## Finding the biaxial strain in the (0001) plane that gives WMoSe4 (P-6m2) the wanted band gap

I looked for the biaxial strain in the (0001) plane that brings the band gap of WMoSe4 (P-6m2) to 0.687 eV, within 0.020 eV, using r2SCAN+D3(BJ) in GPAW. The calculations can only be done at -1, 0, +1 and +2 %. Any answer has to come from that set.

I started at 0 % and got 0.998 eV.

Too high. With only one point it isn't clear which way to move, so I tried +2 % next and got 0.698 eV.

This one is inside the tolerance, which ends the search.